The question was which of 11 crystals that contain oxygen had a band gap of 2.6 eV, within 0.1 eV. We calculated the band gap one candidate at a time, with r2SCAN+rVV10 in the unnamed code.

We started from earlier results. The table gives the formation energy for each candidate.

```
candidate      structure  formation energy (eV/atom)
MgZn2Sn5O8          Pmm2                      -1.485
Zn3Sn5O8            P4mm                      -1.325
Cu2O               Pn-3m                      -0.487
Mg3Sn5O8            P4mm                      -1.804
RbKNb2O6            I4mm                      -2.794
ZnCd2O3           Cmc2_1                      -1.353
ZrAl2PbO6            R32                      -2.861
Ba2CaTi4PbO12       Fmm2                      -3.252
SrZrAl2O6            R32                      -3.365
MgSn3O4             Amm2                      -1.693
ZnSn3O4             Amm2                      -1.367
```

The choice followed earlier results for crystals that contain oxygen. In these, the band gap was mostly smaller where the formation energy was higher.

A first calculation on MgZn2Sn5O8 gave a band gap of 1.3 eV.

Too low. The next candidate needed a lower formation energy. RbKNb2O6 had -2.794 eV/atom and gave 2.0 eV.

This was too low. We picked SrZrAl2O6, with a lower formation energy of -3.365 eV/atom. The result was 4.0 eV.

A linear estimate placed the target at a formation energy of about -2.965 eV/atom. Among the remaining crystals, ZrAl2PbO6 was closest at -2.861 eV/atom. It came out at 2.4 eV.

Fitting a straight line to the last two results gave a formation energy of about -2.924 eV/atom. The next run was on Ba2CaTi4PbO12, with -3.252 eV/atom. The value was 2.6 eV.

This was the one. It met the target of 2.6 eV, and the search ended after five runs.